Goal: find which of 16 films that contain cadmium has a band gap of 1.87 eV, within 0.08 eV. Candidates are calculated one at a time with PBEsol in VASP.

The mean nearest-neighbour distance of each candidate is known from earlier calculations:

| candidate | crystal structure | film | mean nearest-neighbour distance (Å) |
|---|---|---|---|
| MgCd3O4(010) | Amm2 | 12.9 Å | 2.0561 |
| Al2CdSnSb4(010) | Cm | 4.5 Å | 2.6683 |
| Cd2TeSe(100) | Pmn2_1 | 8.9 Å | 2.6407 |
| Mg2ZnCdS4(11-20) | R-3m | 9.2 Å | 2.4378 |
| NaCd(010) | Pmmn | 5.2 Å | 3.0819 |
| Cd5Te4S(11-20) | R3m | 6.8 Å | 2.6851 |
| Cd5TeSe2S2(100) | Imm2 | 4.3 Å | 2.5221 |
| CdAg3(0001) | P6_3/mmc | 9.6 Å | 2.8797 |
| CdAuSn2(10-10) | P-3m1 | 7.8 Å | 2.7823 |
| CdHg2Se3(11-20) | P3m1 | 4.3 Å | 2.5721 |
| CdPb(11-20) | R-3m | 6.8 Å | 2.9949 |
| Cd2AsCl(11-20) | R3m | 8.8 Å | 2.5517 |
| CdS(001) | rock salt | 13.5 Å | 2.6661 |
| Sr2CdPt2(100) | Immm | 4.5 Å | 2.7946 |
| MgCd2HgSe4(010) | Cm | 4.3 Å | 2.5446 |
| CaLa2YCd4(110) | – | 11 Å, Y at the surface | 3.2098 |

Earlier results for films that contain cadmium show that those with a larger mean nearest-neighbour distance mostly have a smaller band gap. This guides the choice. Starting with CaLa2YCd4(110), we obtain a band gap of 0.00 eV. Below target. The next candidate, Cd5TeSe2S2(100), has a smaller mean nearest-neighbour distance of 2.5221 Å and gives 2.02 eV. A straight line through the last two results puts the target at a mean nearest-neighbour distance of about 2.5732 Å. Of the remaining candidates, CdHg2Se3(11-20) comes nearest (2.5721 Å) and gives 1.35 eV. This is too low, so next is a crystal with a smaller mean nearest-neighbour distance: MgCd2HgSe4(010), with 2.5446 Å. It gives 1.90 eV. This is the crystal that was looked for, and the search ends.